# Identifying a crystal with the target effective electron mass among crystals of three elements

Among 8 crystals of three elements, we look for one with an effective electron mass of 0.16 mₑ within 0.02 mₑ, calculating candidates one at a time with revPBE+D3(BJ) in VASP 6.6.1. Structural relaxation was carried out beforehand with PBE+D3(BJ).

Earlier calculations give the following values of band gap for the candidates.

| candidate | structure | band gap (eV) |
|---|---|---|
| Ga2SeS | P-6m2 | 1.135 |
| ZnGa2S4 | R-3m | 1.137 |
| SiGeN2 | P3m1 | 1.460 |
| GaIn3S4 | P3m1 | 0.946 |
| BiSbBr6 | C2 | 2.349 |
| Ga2TeSe | R3m | 0.344 |
| CdSbSe3 | C2/m | 0.517 |
| ZnSnSe2 | R3m | 0.511 |

For crystals of three elements, earlier results indicate that the effective electron mass is mostly larger where the band gap is larger. This guides the choice.

For the first candidate, Ga2TeSe, the effective electron mass is 0.09 mₑ. A larger band gap should raise the result, so CdSbSe3 (0.517 eV) is calculated next, giving 0.12 mₑ. From the last two results, a straight line suggests a band gap of about 0.748 eV. GaIn3S4, with 0.946 eV, is nearest among the rest and gives 0.17 mₑ. The search therefore ends here, with this crystal as the one sought.